### Selecting from elemental crystals by entropy at 298 K

We searched 13 elemental crystals for one with an entropy at 298 K of 36.03 J/(K·mol of atoms), to within 0.80 J/(K·mol of atoms). Candidates were calculated one after the other with r2SCAN in VASP. Earlier calculations give the mean nearest-neighbour distance of every candidate. These values are collected in the table below.

```
candidate,structure,mean nearest-neighbour distance (Å)
Ti,hcp,2.8738
Te,P3_121,2.8345
V,bcc,2.5860
Cu,fcc,2.5307
Ir,fcc,2.7239
Nb,bcc,2.8749
Re,hcp,2.7418
Ge,P4_32_12,2.4870
Te,R-3,2.8421
Au,fcc,2.9173
Pb,fcc,3.5332
Cu,R-3m,2.5269
Ru,hcp,2.6422
```

The choice is guided by earlier results for elemental crystals: those with a larger mean nearest-neighbour distance mostly also have a higher entropy at 298 K.

1. The search begins with Ge. Its entropy at 298 K is 32.92 J/(K·mol of atoms).
2. Since the result is too low, we moved to a larger mean nearest-neighbour distance and calculated Cu (fcc) (2.5307 Å), obtaining 31.70 J/(K·mol of atoms).
3. The result for Cu (fcc) moved away from the target, against the rule of thumb, so the mean nearest-neighbour distance is not all that matters here. The search continues nonetheless. Since the result is too low, we moved to a larger mean nearest-neighbour distance and calculated Ru (2.6422 Å), obtaining 28.02 J/(K·mol of atoms).
4. With Ru, the result went the wrong way, which means the mean nearest-neighbour distance is not all that counts. We nevertheless continue the search. Since the result is too low, we moved to a larger mean nearest-neighbour distance and calculated Te (P3_121) (2.8345 Å), obtaining 50.63 J/(K·mol of atoms).
5. Fitting a straight line to the last two results gives a mean nearest-neighbour distance of about 2.7103 Å for the target. The next candidate is Ir (2.7239 Å), the nearest one remaining, which gives 35.68 J/(K·mol of atoms).

That matches the target of 36.03 J/(K·mol of atoms), so this is the crystal sought, found after five runs.